## Finding the biaxial strain in the (0001) plane that gives MgCl2 (R-3m) the wanted band gap

For MgCl2 (R-3m), we search for the biaxial strain in the (0001) plane that gives a band gap of 5.421 eV, within 0.030 eV. Each run uses PBE+D3(BJ) in VASP. The workflow accepts only -1.2, 0, +1.2 and +2.4 % as settings, so the answer has to come from this list.

Our first run uses 0 % and returns 5.583 eV. This is too high, and one run does not show which way to go, so we try +1.2 % next. It gives 5.411 eV. This meets the target of 5.421 eV: +1.2 % gives 5.411 eV, after two runs in all. An interpolation between the runs gives about +1.13 % for exactly 5.421 eV.